The question is at which biaxial strain in its plane the maximum zone-centre phonon frequency without LO shift of PbIF (single layer) comes to 249.4 cm⁻¹, within 0.4 cm⁻¹. It is settled by SevenNet-l3i5 calculations run in SevenNet. Runs are possible only at -1.5, -0.75, 0, +0.75 and +1.5 %.

The first run, at +0.75 %, gives 251.5 cm⁻¹.

Too high, with no direction known from one run. Second run at +1.5 %: 249.3 cm⁻¹.

Close enough to 249.4 cm⁻¹, and the search stops here.

Interpolated between runs, the point of exactly 249.4 cm⁻¹ lies near +1.466 %.